# Ti3Ru7W3 (R3m): setting in-plane stress by biaxial strain in the (0001) plane

Search over biaxial strain in the (0001) plane for Ti3Ru7W3 (R3m). Target in-plane stress: -12.03 GPa ± 1.00 GPa. Method PBEsol, program VASP. Runs are possible only at -2.4, -1.2, +1.2 and +2.4 %.

First run at -1.2 % gives -5.73 GPa. As more stretching needs more tensile stress, a value that is too high calls for a step toward -2.4 %. That run gives -12.38 GPa. This is within tolerance of the target, so the search ends. Interpolated setting for exactly -12.03 GPa: about -2.34 %.